The question was which of 12 crystals that contain indium reaches a Young's modulus of 104.5 GPa within 4.0 GPa, and we answered it by calculating one candidate at a time with rev-vdW-DF2 in VASP 6.6.1.

Earlier calculations provide the mean nearest-neighbour distance for the candidates, as summarised in the table.

\begin{tabular}{lr}
\hline
candidate & mean nearest-neighbour distance (Å) \\
\hline
InS (R-3m) & 2.544 \\
GaInSe2 (R3m) & 2.582 \\
In2TeSe (R3m) & 2.770 \\
InN (zinc blende) & 2.176 \\
Ga3InS4 (Cm) & 2.371 \\
In2SeS (Cm) & 2.615 \\
InN (wurtzite) & 2.173 \\
InSiTe3 (P-31m) & 2.592 \\
In2BrCl (Amm2) & 2.944 \\
InGeTe3 (P-31m) & 2.658 \\
InN (NiAs type) & 2.366 \\
AlGaIn2Te4 (P3m1) & 2.715 \\
\hline
\end{tabular}

Among crystals that contain indium, a larger mean nearest-neighbour distance has mostly gone with a lower Young's modulus in earlier results, and this guides which candidate to try. Starting with InN (wurtzite), we obtain 136.0 GPa. The result exceeds the target, so the next choice was InN (NiAs type), with its larger mean nearest-neighbour distance of 2.366 Å. It gives 103.2 GPa. This is within the tolerance, so the crystal sought has been found after two runs.